## Pressure as a means of fixing the band gap of CdS (wurtzite)

This experiment determines, with PBEsol in VASP, the pressure at which CdS (wurtzite) has a band gap within 0.01 eV of 1.25 eV. The available settings are limited to 0, 2, 4 and 6 GPa, and each run uses one of these.

Run 1, at 0 GPa, gives 1.09 eV. Since the result at the extreme setting was already too low, the search continues on the one remaining side with 2 GPa, which gives 1.15 eV.

The last two runs, joined by a straight line, place the target at about 5.3 GPa. At 6 GPa, the nearest setting available, the result is 1.26 eV. This is within the tolerance, and the search ends.